Target for this series: a mean nearest-neighbour distance of 2.582 Å for AlGaIn2As4 (Pmm2), within 0.001 Å, by adjusting the biaxial strain in the (010) plane. Calculations are done with CHGNet 0.3.0 in the chgnet package. The accessible settings are limited to 0, +1.2, +2.4 and +3.6 %, and the answer is therefore confined to these values.

A first calculation was made at 0 %. It gave 2.559 Å.

It is known that stretching a crystal usually moves its atoms apart. As the present value is too low, the search moved to +1.2 %, which gave 2.566 Å.

The last two results, joined by a straight line, indicate roughly +3.9 %. At +3.6 %, the closest setting, the result was 2.582 Å.

The result agrees with the target of 2.582 Å within the tolerance, so no further runs are needed. The search took three runs.